Choice of pressure for a required volume per atom in V (bcc)

This memo tracks a search on V (bcc). The pressure is varied until the volume per atom is 13.30 Å³ within 0.07 Å³. All runs use PBE in VASP. The calculations cover 0, 5, 10 and 20 GPa. No other settings are available.

The first run is at 0 GPa. It gives 13.46 Å³. Current result: too high. From physics, pressure lowers the volume per atom. So the search moves to 10 GPa. Result: 12.81 Å³. The target lies between the results at 0 GPa and 10 GPa. Next is 5 GPa, between them. It gives 13.11 Å³. No available setting hits the target. 13.30 Å³ lies between the results of the adjacent settings 0 GPa and 5 GPa, and both are outside the tolerance. The nearer one is 0 GPa, at 13.46 Å³. A linear estimate places the target at about 2.3 GPa.